The question here is which pressure gives Y3NbO7 (Cmmm) a density of 5.886 g/cm³, within 0.030 g/cm³, and we settled it with PET-MAD-S 1.6 calculations in UPET. Calculations are available only at 0, 5, 10 and 20 GPa, so the answer is limited to these settings.

At 0 GPa, the starting point, the result is 5.293 g/cm³.

Given that pressure raises the density, a value that is too low points toward 10 GPa, and the run there gave 5.611 g/cm³.

A straight line through the last two runs reaches the target at about 18.6 GPa. The nearest available setting is 20 GPa, which gives 5.880 g/cm³.

With this the target of 5.886 g/cm³ is met within the tolerance, and the search is complete.